Finding a crystal with a given change in volume per atom among indium-doped crystals

This study searches among 10 indium-doped crystals for one with a change in volume per atom of 1.96 %, to within 0.09 %, calculating candidates one by one with PET-OMat-S in UPET.

Earlier calculations provide the distance to the site's neighbours for every candidate. These values are collected in the following table.

| candidate | crystal structure | defect | mean distance to neighbours (Å) |
|---|---|---|---|
| ZrNbO4 | P-4m2 | In-doped, cell of 24 atoms | 2.147 |
| ZnAlGaO4 | Imma | In-doped, cell of 28 atoms | 2.111 |
| Mo2Si3C5 | R3m | In-doped, cell of 40 atoms | 2.148 |
| Cd2SnO4 | Imma | In-doped, cell of 28 atoms | 2.161 |
| ZrHfS4 | P2_1/m | In-doped, cell of 24 atoms | 2.705 |
| HfTe2 | Fd-3m | In-doped, cell of 48 atoms | 3.014 |
| TiNiO3 | R-3 | In-doped, cell of 40 atoms | 2.185 |
| Hf2GeO6 | C222 | In-doped, cell of 36 atoms | 2.042 |
| ZrBeSi | P6_3/mmc | In-doped, cell of 24 atoms | 2.288 |
| ZnCd3Se4 | P-43m | In-doped, cell of 32 atoms | 2.664 |

Earlier results for indium-doped crystals show that those with a larger distance to the site's neighbours mostly have a smaller change in volume per atom. This trend guides the choice of the next candidate.

Starting with In-doped Hf2GeO6, we obtain 3.12 %. The value is above the target. The next candidate therefore has a larger distance to the site's neighbours: In-doped ZrBeSi, at 2.288 Å, gives 2.63 %. Joining the last two results with a straight line points to a distance to the site's neighbours of about 2.624 Å. Among those still untried, In-doped ZnCd3Se4 (2.664 Å) is nearest, and its result is 2.01 %. This is the crystal the search was looking for, so no further candidates need to be checked.